Task: find which of 9 crystals that contain silicon has a band gap of 6.1 eV, within 0.2 eV. Band gap is calculated one candidate at a time with revTPSS in VASP. Before the calculations, each structure was relaxed with PBEsol.

The table gives the known mean atomic mass of every candidate.

```
candidate	mean atomic mass (u)
MgSiAsP (R3m)	39.57
HfSi2SnO8 (Pmmm)	40.11
CoNiSi4 (P4/mmm)	38.33
SiO2 (P2_13)	20.03
Ti4Nb4Si5Ge3 (Pm)	57.59
HfNi2PtSi4 (Pm)	75.41
TiSiO4 (Ima2)	23.32
SnSiO4 (Cmmm)	35.13
MgSiP2 (Pna2_1)	28.58
```

Earlier results for crystals that contain silicon mostly pair a higher mean atomic mass with a smaller band gap. The next candidate is chosen on that basis.

TiSiO4 is calculated first and gives 3.9 eV.

The value is too low. SiO2, whose mean atomic mass is lower at 20.03 u, gives 6.0 eV.

The target is met within the tolerance, and this crystal ends the search.